Screening crystals that contain gallium by band gap

The search is for a crystal among 12 crystals that contain gallium whose band gap is 0.39 eV, within 0.09 eV. Candidates are calculated one at a time with LAK in VASP. All structures used here had first been relaxed with PBEsol.

Below, each candidate is listed with its mean atomic mass, which is already known.

| candidate | structure | mean atomic mass (u) |
|---|---|---|
| GaSb | Pa-3 | 95.74 |
| Ga2Ag2SeS3 | C2 | 66.29 |
| Ba3NbGa3Si2O14 | P321 | 43.23 |
| NbGaC2 | P6_3mc | 46.66 |
| GaInO3 | Cm | 46.51 |
| AlGa5As6 | Pmm2 | 68.76 |
| Ga5InSb5N | Pmm2 | 90.52 |
| Al3Ga2Sb2As3 | R3m | 68.87 |
| AlGa3AsP3 | R3m | 50.50 |
| GaAlAs2 | P-4m2 | 61.64 |
| ZnGa4Ni | C2/m | 67.16 |
| GaIn3O6 | R3 | 51.02 |

Since earlier results for crystals that contain gallium mostly pair a higher mean atomic mass with a smaller band gap, the candidates are chosen accordingly. For GaIn3O6, the first candidate, the calculated band gap is 2.32 eV. To bring the value down, a crystal with a higher mean atomic mass is needed. Al3Ga2Sb2As3, with 68.87 u, gives 0.32 eV. The result agrees with 0.39 eV within the tolerance, which identifies this crystal as the one sought.